The aim is a volume per atom of 13.653 Å³ for Sr2HfSnO6 (I4/m), within 0.010 Å³. The biaxial strain in the (001) plane required is searched for with SevenNet-0 in SevenNet 0.13.0. No settings other than -1.5, -1, -0.5 and 0 % were considered in the runs.

The first calculation, at 0 %, results in 13.841 Å³.

It is known that stretching a crystal usually gives it more volume. As the current value is too high, -0.5 % is run next and gives 13.746 Å³.

From the last two runs, a straight line suggests about -0.99 %. The closest setting available is -1 %, which yields 13.652 Å³.

This is within the tolerance, and the search is ended.